The question is at which biaxial strain in the (0001) plane the strain normal to the plane of Zn3TlAs2P (P-6m2) reaches -0.77 %, within 0.10 %. Calculations with optB88-vdW in CP2K answer it. Runs are available only at -1, -0.5, +0.5 and +1 %.

Starting at -0.5 %, the calculation gives 0.33 %. So far the result is too high. Because a crystal that is stretched in a plane usually gets thinner across it, the search moved to +1 %. That run gave -0.95 %. The results at -0.5 % and +1 % bracket the target. So +0.5 %, which lies between them, is next. It gives -0.45 %. The search ends without a match. The target of -0.77 % falls between the results for +0.5 % and +1 %. These are adjacent settings. Neither is within the tolerance. +1 % comes closest, at -0.95 %. Interpolating linearly gives about +0.82 %.